Which of 12 crystals of the Cu3Au type has a Debye temperature of 163.9 K, within 10.0 K? We calculate the Debye temperature one candidate at a time with PET-OMAD-S in UPET. The table below lists the volume per atom for each candidate, taken from earlier calculations.

\begin{tabular}{lr}
\hline
candidate & volume per atom (Å³) \\
\hline
PtIr3 & 14.3 \\
BaBi3 & 32.4 \\
Cu3Au & 12.8 \\
TiPd3 & 14.5 \\
InCu3 & 13.6 \\
PdPt3 & 14.8 \\
SrLa3 & 37.4 \\
TiAl3 & 15.4 \\
AgAu3 & 16.8 \\
Pd3Rh & 14.3 \\
Ag3Pb & 19.3 \\
PtRu3 & 13.7 \\
\hline
\end{tabular}

Past results for crystals of the Cu3Au type point the way: a larger volume per atom has mostly come with a lower Debye temperature, and the choice follows from that.

To start, we calculate BaBi3 and get 150.9 K. That is too low, so a crystal with a smaller volume per atom is next: Ag3Pb, whose volume per atom is 19.3 Å³. It gives 157.3 K. This crystal meets the requirement, which finishes the search after two runs.